Using Quantum ESPRESSO with PBEsol, we determine the biaxial strain in the (100) plane at which the mean nearest-neighbour distance of Sc2AlInN4 (I-4m2) comes to 2.1366 Å, allowing a tolerance of 0.0020 Å. Runs are limited to -0.8, 0, +0.8 and +1.6 %, and no intermediate settings are available.

Starting at 0 %, we obtain 2.1291 Å.

So far the value is too low. It is known that stretching a crystal usually moves its atoms apart. The search therefore moves to +0.8 %, which gives 2.1372 Å.

The deviation from the target is now within the tolerance. In all, two runs were made.

The interpolated setting for exactly 2.1366 Å is about +0.741 %.